Which of 15 films that contain vanadium has a surface energy of 0.8 J/m², within 0.1 J/m², is determined by calculating the surface energy of one candidate at a time with PET-MAD-S 1.6 in UPET.

Earlier calculations give the following values of mean nearest-neighbour distance for the candidates.

```
candidate        crystal structure    film  mean nearest-neighbour distance (Å)
Ti4VCN4(001)                  Immm  22.3 Å                                2.075
VPt2(001)                     Immm   8.4 Å                                2.677
VWN2(11-20)                  P-6m2   5.7 Å                                2.010
HfNb2VC4(11-20)                R3m   7.9 Å                                2.112
VWMoSi6(100)                  Fmm2   6.7 Å                                2.513
V2O5(010)                     Pmmn  17.4 Å                                1.687
LiVO2(11-20)                  R-3m   8.3 Å                                1.929
TiVSi3Ge(100)                   C2   6.2 Å                                2.477
TiVCN(110)                  P4/mmm   8.3 Å                                2.018
VRuO4(010)                    Cmmm   6.7 Å                                1.829
NbVN2(11-20)                  P3m1   9.3 Å                                1.904
ScVC2(11-20)                  R-3m   9.2 Å                                2.011
VMn(110)                 CsCl type  11.9 Å                                2.419
TaVO5(010)                  P2_1/m   9.4 Å                                1.776
VMoGe4(100)                 P2_1/m  12.6 Å                                2.557
```

Within films that contain vanadium, earlier results associate a larger mean nearest-neighbour distance mostly with a higher surface energy, which guides the choice. For the first candidate, Ti4VCN4(001), the surface energy comes out as 3.0 J/m². This is above the target, so a crystal with a smaller mean nearest-neighbour distance is taken next: TaVO5(010), with a mean nearest-neighbour distance of 1.776 Å. It gives 0.7 J/m². This lies within the tolerance, which identifies this crystal as the one sought.